Finding a crystal with a target minimum direct gap among crystals that contain lanthanum

We want to find which of 8 crystals that contain lanthanum has a minimum direct gap of 3.4 eV, within 0.1 eV. We calculate the minimum direct gap for one candidate at a time with HSE03 in the unnamed plane-wave code. The calculations use crystal structures that we relax beforehand with PBE. For every candidate, the mean atomic mass is already known. The table shows these values.

<table>
<tr><th>candidate</th><th>mean atomic mass (u)</th></tr>
<tr><td>NaSr2LaTi4O12 (P-42m)</td><td>36</td></tr>
<tr><td>LaTi2AgO6 (P4/mmm)</td><td>44</td></tr>
<tr><td>LaTi2CuO6 (P4/mmm)</td><td>39</td></tr>
<tr><td>LaTi2AuO6 (P4/mmm)</td><td>53</td></tr>
<tr><td>La4S3N2 (Pnnm)</td><td>76</td></tr>
<tr><td>NaLaTi2O6 (P4/mmm)</td><td>35</td></tr>
<tr><td>BaLiLaTeO6 (F-43m)</td><td>51</td></tr>
<tr><td>LaSc2AlO6 (R3)</td><td>35</td></tr>
</table>

Among crystals that contain lanthanum, a higher mean atomic mass mostly goes with a smaller minimum direct gap, according to earlier results. This guides which candidate I pick next.

The search opens with LaTi2AuO6, which gives 2.9 eV.

To raise the result, we look for a crystal with a lower mean atomic mass. LaTi2AgO6, at 44 u, gives 3.4 eV.

The search stops here, after two runs, because this crystal meets the target closely enough.